Among 12 crystals of four elements, we search for a bulk modulus of 53 GPa, with a tolerance of 3 GPa. The bulk modulus is calculated for one candidate after another, with PET-MAD-S 1.6 in UPET 0.3.1. The following table gives the mean nearest-neighbour distance of every candidate, taken from earlier calculations.

```json
[
  {"candidate": "Zr2PtSnS8", "structure": "C2/m", "mean nearest-neighbour distance (Å)": 2.48},
  {"candidate": "Sr6GeSN2", "structure": "P4/mmm", "mean nearest-neighbour distance (Å)": 2.74},
  {"candidate": "Be4CdSe2S3", "structure": "R3m", "mean nearest-neighbour distance (Å)": 2.16},
  {"candidate": "HfTi2CN2", "structure": "C2/c", "mean nearest-neighbour distance (Å)": 2.15},
  {"candidate": "CaZrIn10Rh2", "structure": "Pmmm", "mean nearest-neighbour distance (Å)": 2.86},
  {"candidate": "SrCaCu2P2", "structure": "P-3m1", "mean nearest-neighbour distance (Å)": 2.59},
  {"candidate": "Ba2SrSc2S6", "structure": "I4mm", "mean nearest-neighbour distance (Å)": 2.62},
  {"candidate": "Zn4Te2SeS", "structure": "P3m1", "mean nearest-neighbour distance (Å)": 2.47},
  {"candidate": "AlAuRu3B7", "structure": "Pm", "mean nearest-neighbour distance (Å)": 1.97},
  {"candidate": "AlGaIn4P6", "structure": "Cm", "mean nearest-neighbour distance (Å)": 2.47},
  {"candidate": "Ge2Sn4Te3Se3", "structure": "P2/m", "mean nearest-neighbour distance (Å)": 3.02},
  {"candidate": "Ti8SeC2S", "structure": "C222", "mean nearest-neighbour distance (Å)": 2.16}
]
```

Among crystals of four elements, a larger mean nearest-neighbour distance mostly goes with a lower bulk modulus. This is known from earlier results. It guided my choice.

First we calculate Sr6GeSN2. It gives 49 GPa. Since the result is too low, we look for a smaller mean nearest-neighbour distance. SrCaCu2P2 has 2.59 Å. Its result is 70 GPa. A linear estimate from the last two results gives a mean nearest-neighbour distance of about 2.71 Å. Ba2SrSc2S6 is the closest of the remaining candidates, with 2.62 Å. It gives 52 GPa. This result is within the tolerance, so the search is over. This is the crystal we wanted.